**Adjustment of biaxial strain in the (001) plane to reach a set static permittivity for PaYO4 (I4_1/amd)**

This search determined the biaxial strain in the (001) plane at which the static permittivity of PaYO4 (I4_1/amd) equalled 28.1 within 0.8, using r2SCAN+D3(BJ) in the unnamed plane-wave code. The available settings were limited to 0, +1.5, +3 and +4.5 %, and no runs were made at other values.

The run at +1.5 % came first and gave 23.5. The result fell short of the target, but one run alone did not indicate the direction. A second run at +4.5 % gave 30.2.

A straight line through the last two runs reached the target at about +3.6 %. The nearest available setting, +3 %, gave 26.2. The results for the neighbouring settings +3 % and +4.5 % lay on either side of 28.1, and both were outside the tolerance. The closest was 26.2, obtained with +3 %. Interpolating linearly between the two results gave about +3.7 % for the target.